# The substitution energy of chlorine-doped crystals and the search for a prescribed value

It is asked which of 15 chlorine-doped crystals has a substitution energy of 5.2 eV, within 0.2 eV. The substitution energy is calculated with r2SCAN+D3(BJ) in the unnamed code for one candidate at a time.

From earlier calculations, the change in volume per atom is known for each of the candidates. The table below gives these values.

```
candidate,crystal structure,defect,change in volume (%)
CaCu2O3,Pmmn,"Cl-doped, cell of 48 atoms",2.3
ZrTiSe4,P2/m,"Cl-doped, cell of 24 atoms",-0.2
CdSn2O3,C2/m,"Cl-doped, cell of 36 atoms",3.6
TiTaMo2S8,Pmm2,"Cl-doped, cell of 48 atoms",0.1
Ba2ScTaO6,P4/mmm,"Cl-doped, cell of 40 atoms",2.7
K2TaSbO6,Fm-3m,"Cl-doped, cell of 40 atoms",5.3
In2Ag2Se3S,C2,"Cl-doped, cell of 32 atoms",2.2
Sb2TeSe2,R3m,"Cl-doped, cell of 35 atoms",1.2
BaSrTa2O6,P4/mmm,"Cl-doped, cell of 40 atoms",2.7
CdCu2SiS4,Pmn2_1,"Cl-doped, cell of 32 atoms",2.9
PtTeS,P-3m1,"Cl-doped, cell of 24 atoms",2.2
SnS2,CdI2 type,"Cl-doped, +1.6% biaxial strain in the (0001) plane, cell of 27 atoms",1.2
ZrHf2S6,P-3m1,"Cl-doped, cell of 36 atoms",-0.2
Ba2ZrTiO6,Fm-3m,"Cl-doped, cell of 40 atoms",3.2
Hf2TeSeS2,P3m1,"Cl-doped, cell of 24 atoms",-1.8
```

Among chlorine-doped crystals, earlier results indicate that the substitution energy is mostly higher where the change in volume per atom is larger. The candidates are selected with this in mind. The calculation is first performed for Cl-doped TiTaMo2S8, yielding a substitution energy of -1.0 eV. The value is too low. The next candidate is therefore Cl-doped CdSn2O3, whose change in volume per atom is larger, at 3.6 %, and for which 2.3 eV is obtained. A crystal with a larger change in volume per atom is needed because the last value is too low. The choice falls on Cl-doped K2TaSbO6 (change in volume per atom 5.3 %), which gives 5.4 eV. The result lies within the tolerance of the target, so this is the crystal that was looked for, and the search is concluded after three runs.